Selecting a crystal by its minimum direct gap from among crystals of two elements

Which of 16 crystals of two elements has a minimum direct gap of 1.466 eV, within 0.300 eV? The minimum direct gap is calculated for one candidate at a time, with PBE0 in VASP. The crystal structures had been relaxed with PBE+D3(BJ) before these calculations. The following table gives the known mean atomic mass of every candidate.

```
candidate,structure,mean atomic mass (u)
ZnO,wurtzite,40.69
Sb2S3,P-3m1,67.94
ZnO,P6_3/mmc,40.69
HfSe2,CdI2 type,112.14
InTe,P-6m2,121.21
SnS2,CdI2 type,60.94
SiO2,I4/mcm,20.03
InP,R-3m,72.90
Al2S3,P-3m1,30.03
HgO,Pnma,108.29
Bi2Te3,R-3m,160.15
TiCl4,P2/c,37.93
InSe,P6_3/mmc,96.90
SiS2,Ibam,30.74
MgF2,rutile,20.77
In2S3,P-3m1,65.16
```

Since earlier results for crystals of two elements show that a higher mean atomic mass mostly comes with a smaller minimum direct gap, the candidates are chosen with this in mind.

We begin with TiCl4, which gives 4.529 eV.

This is too high, so a crystal with a higher mean atomic mass is chosen next: InSe, with a mean atomic mass of 96.90 u. It gives 1.782 eV.

From the last two results, a linear estimate places the target near a mean atomic mass of 103.68 u. HgO, with 108.29 u, is the nearest candidate left and gives 3.477 eV.

This departs from the rule of thumb: HgO lies further from the target. The mean atomic mass is thus not the only factor, and the search proceeds. Since the value lies above the target, Bi2Te3 follows, with its higher mean atomic mass of 160.15 u. It yields 1.063 eV.

Too low. We move to a lower mean atomic mass and take InTe, whose mean atomic mass is 121.21 u. The result is 1.458 eV.

With this value the target of 1.466 eV is met within the tolerance, and this crystal is taken as the one sought.